**Picking a crystal by bulk modulus among crystals of space group Cm that contain phosphorus**

We search 11 crystals of space group Cm that contain phosphorus for a bulk modulus of 67 GPa, within 3 GPa, using PET-OMat-S calculations in UPET, one candidate after another.

Known from earlier calculations, the volume per atom of each candidate is given in the following table.

| candidate | volume per atom (Å³) |
|---|---|
| Ga4SbAs2P | 24.531 |
| Al5As3P2 | 22.418 |
| Cs4Sb3AsP2 | 45.845 |
| K4Na2Al2As3P | 27.484 |
| Sc2AlBP4 | 19.289 |
| Al3Ga2InAs5P | 24.058 |
| Ga2In2BiP3 | 26.370 |
| Ba4Zn2Bi2AsP | 34.699 |
| Y2Sc3InP6 | 20.643 |
| Al3GaB2As5P | 19.580 |
| B5P4N | 10.498 |

Earlier results for crystals of space group Cm that contain phosphorus show that those with a larger volume per atom mostly have a lower bulk modulus, and this guides the choice.

As a first candidate, Al3GaB2As5P gives 82 GPa. With the value above the target, Al5As3P2 is chosen for its larger volume per atom of 22.418 Å³. It yields 73 GPa. Next, a linear estimate from the last two results gives a volume per atom of about 24.310 Å³, so Ga4SbAs2P (24.531 Å³) is calculated. It gives 57 GPa. The result is too low, so the search moves to a smaller volume per atom. For Al3Ga2InAs5P, with 24.058 Å³, the value is 63 GPa. No untried candidate has a volume per atom between 22.418 Å³ and 24.058 Å³, which is where the results so far and the search rule place the wanted crystal. With that, the search is over after four runs. The nearest value came from Al3Ga2InAs5P: 63 GPa.